This section looks for the strain along [111] under uniaxial stress at which the volume per atom of HfN (rock salt) comes to 11.428 Å³ (to within 0.008 Å³). The calculations use revTPSS in VASP 6.6.1. Calculations can be run only at the following settings: -1.2, 0, +1.2 and +2.4 %.

The search starts at +1.2 %. The result there is 11.528 Å³. The current value is too high. It is known that stretching a crystal usually gives it more volume, so the appropriate next step is 0 %, for which the value is 11.475 Å³. From the last two runs, a linear estimate places the target near -1.1 %. The run at -1.2 %, the nearest available, yields 11.423 Å³. With 11.423 Å³ at -1.2 %, the result is close enough to 11.428 Å³, and the search ends after three runs.